At which biaxial strain in the plane normal to [111] does the volume per atom of ZnS (zinc blende) reach 20.90 Å³, within 0.05 Å³? This was determined by PBE calculations in the unnamed plane-wave code. Only the following settings can be computed: -2.5, -2.08, -1.67, -1.25, -0.83, -0.42, 0, +0.42, +0.83, +1.25, +1.67, +2.08 and +2.5 %.

The search begins at 0 %, where the result is 20.16 Å³.

The result up to this point is too low. Given that stretching a crystal usually gives it more volume, the setting +0.42 % is taken next, and it gives 20.28 Å³.

A straight line through the last two runs reaches the target at about +2.59 %. The nearest available setting, +2.5 %, gives 20.88 Å³.

As this lies within the tolerance around the target value, 20.90 Å³, the search stops here after three runs.